# Determination of the biaxial strain in the (001) plane that gives CaLiMg2 (P4/mmm) a prescribed mean nearest-neighbour distance

This entry determines the biaxial strain in the (001) plane at which CaLiMg2 (P4/mmm) attains a mean nearest-neighbour distance of 3.143 Å, within a tolerance of 0.003 Å. The calculations use SCAN and were run in VASP. The available settings are restricted to 0, +1.2, +2.4 and +3.6 %, and no intermediate values can be computed.

Starting at +2.4 %, one obtains 3.166 Å. At this stage the result is too high. It is known that stretching a crystal usually moves its atoms apart, and the search therefore moves to 0 %, where the value is 3.126 Å.

According to a straight line through the last two points, the target lies at about +1.0 %. Of the available settings, +1.2 % is nearest. It yields 3.144 Å. This result agrees with the target of 3.143 Å within the tolerance, and the search ends after three runs.